CsGeBr2Cl (Cm): thickness of a film with (010) faces required for a target minimum direct gap

Calculations with r2SCAN in VASP 6.6.1 serve to find the thickness of a film with (010) faces at which the minimum direct gap of CsGeBr2Cl (Cm) equals 3.53 eV within 0.06 eV. Runs could be performed at 4, 8, 12 and 16 Å and at no other settings.

The initial run at 4 Å yields 3.90 eV.

The first run, at the extreme end of the available settings, gives a value above the target, so only the settings on one side remain. The next is 12 Å, which gives 3.02 eV.

The results at 4 Å and 12 Å bracket the target. A run at 8 Å, between the two, gives 3.50 eV.

The search thus ends after three runs, the target of 3.53 eV being met within the tolerance.

Each run described above appears in the table below, in the order carried out.

| thickness (Å) | minimum direct gap (eV) |
|---|---|
| 4 | 3.90 |
| 12 | 3.02 |
| 8 | 3.50 |